Screening crystals that contain tantalum for a given longitudinal speed of sound

Candidates: 11 crystals that contain tantalum. Wanted: a longitudinal speed of sound of 3.63 km/s, allowing 0.10 km/s. Each is calculated in turn with PET-OMat-S in UPET. Before starting, the mean atomic mass of each crystal is available, as follows.

\begin{tabular}{lrr}
\hline
candidate & structure & mean atomic mass (u) \\
\hline
Li2TaAsO6 & R3 & 36.6 \\
TiTaCoRu & P4mm & 97.2 \\
TaFe3 & Fm-3m & 87.1 \\
TaNbW2 & Cmm2 & 160.4 \\
Ta2Nb2WB5 & R-3m & 78.6 \\
Ta2Nb3P5 & P-6m2 & 79.5 \\
TaIr & P4/mmm & 186.6 \\
TaNbBi2 & Imm2 & 173.0 \\
TaTe4 & P4/mcc & 138.3 \\
TaNbRh6 & P4/mmm & 111.4 \\
TaNbN2 & Fdd2 & 75.5 \\
\hline
\end{tabular}

Guide for the search: among crystals that contain tantalum, the mean atomic mass and the longitudinal speed of sound have mostly moved in opposite directions in earlier results, a higher mean atomic mass going with a lower longitudinal speed of sound.

Started with TaNbN2. Its longitudinal speed of sound comes out at 7.42 km/s. Result above target. Next candidate TaNbBi2, whose mean atomic mass of 173.0 u is higher. It gives 3.60 km/s. This is the crystal sought (target 3.63 km/s). Search stopped after two runs.